It is to be determined which of 14 crystals that contain magnesium reaches a refractive index of 2.08, with a tolerance of 0.04. The calculations are run one candidate at a time in Quantum ESPRESSO, with PBE. The band gap of each candidate, known from earlier calculations, is listed in the table below.

| candidate | structure | band gap (eV) |
|---|---|---|
| Y2MgSe4 | P-6m2 | 1.6 |
| Mg2PBr | P3m1 | 1.8 |
| MgCl2 | rutile | 4.5 |
| Sr2MgWO6 | I4/m | 3.0 |
| CaMgF4 | Cmmm | 6.7 |
| LiMgAs | half-Heusler | 1.4 |
| Mg2ZnO3 | P-6m2 | 1.9 |
| MgH4Cl2O2 | C2/m | 5.3 |
| MgSc2N2F2 | F-43m | 2.2 |
| RbMgScN2 | P-4m2 | 1.3 |
| CaMgAsI | Pmm2 | 1.1 |
| MgSnO3 | R-3 | 2.6 |
| MgCd2S3 | P3m1 | 1.5 |
| RbMgF3 | cubic perovskite | 6.9 |

Previous calculations on crystals that contain magnesium mostly show a lower refractive index for those with a larger band gap. The search was guided accordingly.

The search is started with MgCd2S3. Its refractive index is found to be 2.32. The result is above the target. MgSnO3, whose band gap is larger (2.6 eV), is calculated next, and 1.99 is obtained. Fitting a straight line to the last two results gives a band gap of about 2.3 eV. So MgSc2N2F2 is next, at 2.2 eV. Its result is 2.05. This crystal is therefore the one that was sought, and the search ends after three runs.